Among 12 crystals of space group R3m that contain nitrogen, is there one whose elastic constant C44 comes to 22.51 GPa, within 5.00 GPa? The elastic constant C44 of each candidate is worked out in turn, using PET-OMat-S in UPET 0.3.1.

Previous calculations supply the formation energy of all the candidates, gathered in the table below.

```
candidate,formation energy (eV/atom)
Ti4MoCN4,-1.3660
AlIn4P2N3,-0.0665
AlGa4P3N2,-0.3387
Zr2Hf2CN3,-1.6317
Al5Ga2N7,-1.1753
TaMoN,-0.5017
GaBAsN,-0.2700
Al2InB2N5,-0.5875
Al4InP4N,-0.4670
Y2Sc2GaN5,-1.4396
AlCuBrN,0.0251
Zr3HfCN3,-1.6219
```

Previous results for crystals of space group R3m that contain nitrogen suggest a useful rule: where the formation energy is higher, the elastic constant C44 is mostly lower. The search makes use of this.

The search opens with AlGa4P3N2, and the result is 49.48 GPa.

Too high, so we turn to a higher formation energy, choosing AlIn4P2N3 (−0.0665 eV/atom), which gives 33.54 GPa.

The last result is too high. Going to a higher formation energy means AlCuBrN, with 0.0251 eV/atom, and its result is 7.08 GPa.

That brings the search to a close, empty-handed. Both the rule used to pick candidates and the results in hand indicate that the crystal sought would have a formation energy in the range from −0.0665 eV/atom to 0.0251 eV/atom. There is, though, no candidate yet to be tried within that range. Across all three runs, the nearest figure was 33.54 GPa, for AlIn4P2N3.